For Ge4Te3S (single layer), we want the biaxial strain in its plane that gives a minimum direct gap of 1.04 eV within 0.01 eV. Calculations with PBE in VASP settle this. Only the settings 0, +0.8, +1.6 and +2.4 % are available for runs.

We start at 0 % and obtain 1.00 eV. Since the first run already used a setting at the edge of the range and gave too low a value, only one direction is left. The run with +0.8 % gives 1.04 eV. The result lies within the tolerance, and the search is done after two runs.